Search over the biaxial strain in the (010) plane for a target maximum atomic spin moment of Al2CoNi (P2/m)

This search looked for the biaxial strain in the (010) plane that gave Al2CoNi (P2/m) a maximum atomic spin moment of 0.764 μB, within 0.010 μB. The maximum atomic spin moment was calculated with PBE, using VASP 6.6.1. We were able to run the calculations at -1.5, -0.75, 0, +0.75 and +1.5 % and at no other settings.

The first run, at 0 %, gave 0.737 μB. The value was below the target. Since one run could not show the direction, a second run was made at -0.75 %, which gave 0.663 μB. The last step had gone the wrong way, so the next run was made at +1.5 %, on the other side. It gave 0.838 μB. A linear estimate from the last two runs put the target at about +0.55 %. The closest setting available was +0.75 %, and the run there gave 0.797 μB. The search ended without a suitable setting. The target of 0.764 μB lay between the results for 0 % and +0.75 %, which are neighbouring settings, but neither result was within the tolerance. The closer one was 0 %, with 0.737 μB, and a straight line between the two results reached the target at about +0.34 %.

The following table summarises the runs described above in the order in which they were performed.

| strain (%) | max. spin moment of an atom (μB) |
|---|---|
| 0 | 0.737 |
| -0.75 | 0.663 |
| 1.5 | 0.838 |
| 0.75 | 0.797 |